Among 10 crystals of space group P-4m2, we look for an effective electron mass of 0.91 mₑ. A deviation of up to 0.03 mₑ is accepted. Candidates are calculated one by one with PBEsol, using VASP.

The table lists the band gap for each candidate. These values come from earlier calculations.

```
candidate,band gap (eV)
Zn4Te3Se,1.1
Li4Zr2SiGeO10,4.5
Al2Ga3InN6,1.5
Al3GaSb2As2,0.7
MgZn2Te3,1.5
Al3AuAs2Se2,0.4
ZrSO,1.3
Hf3SnO8,2.6
Al3CuAs2Se2,0.9
Al3AgAs2Se2,1.0
```

In crystals of space group P-4m2, band gap and effective electron mass mostly rise together: a larger band gap goes with a larger effective electron mass. Earlier results show this, and we use it here.

First candidate: Al3AgAs2Se2. Result: 0.12 mₑ. Since the result is too low, we choose a crystal with a larger band gap. This is Hf3SnO8, at 2.6 eV. Its result is 0.44 mₑ. Too low. We move to a larger band gap and pick Li4Zr2SiGeO10, whose band gap is 4.5 eV. This gives 0.92 mₑ. The result is within the tolerance of the target. We have found the crystal.